We are looking for a crystal with a longitudinal speed of sound of 5.3 km/s, give or take 0.1 km/s, among 11 crystals of space group C222. Each candidate is calculated in turn with PET-OMAD-S, using UPET.

The mean atomic mass is available for all the candidates, as follows.

| candidate | mean atomic mass (u) |
|---|---|
| TiTa2Si6 | 64 |
| Mg3CuAg4 | 71 |
| Ta2NbSi6 | 69 |
| TiV2Si6 | 35 |
| HfTa2Si6 | 79 |
| ZrHfTi2Si4Ge4 | 64 |
| HfNb2Si6 | 59 |
| Ga4Cu2AsPSe4 | 69 |
| Ta2NbGe6 | 99 |
| HfV2Si6 | 50 |
| Ti2TaSi6 | 49 |

Earlier results for crystals of space group C222 show that those with a higher mean atomic mass mostly have a lower longitudinal speed of sound, which guides the choice here.

Starting with TiTa2Si6: 6.5 km/s.

Above target, hence a candidate with a higher mean atomic mass: HfTa2Si6, with 79 u, giving 6.0 km/s.

Too high. Moving to a higher mean atomic mass, we try Ta2NbGe6 (99 u), which gives 5.3 km/s.

That is the one. Three runs in all.